**Exercise: tuning the band gap of MgSO4 (Cmcm) through the biaxial strain in the (001) plane**

Problem: at which biaxial strain in the (001) plane does the band gap of MgSO4 (Cmcm) reach 5.89 eV, within 0.01 eV? We answer this with calculations using rev-vdW-DF2 in CP2K. The geometries used here come from an earlier relaxation with r2SCAN. Only the settings -1.5, -1, -0.5 and 0 % are available for the calculations.

We begin at 0 %. The result is 5.73 eV. A first result below the target at the outermost setting leaves only one direction open. The search therefore turns to -1 % and finds 5.84 eV. A straight line through the last two runs reaches the target at about -1.45 %. The nearest available setting is -1.5 %. It gives 5.89 eV. The result agrees with the target 5.89 eV within the tolerance. We stop after three runs.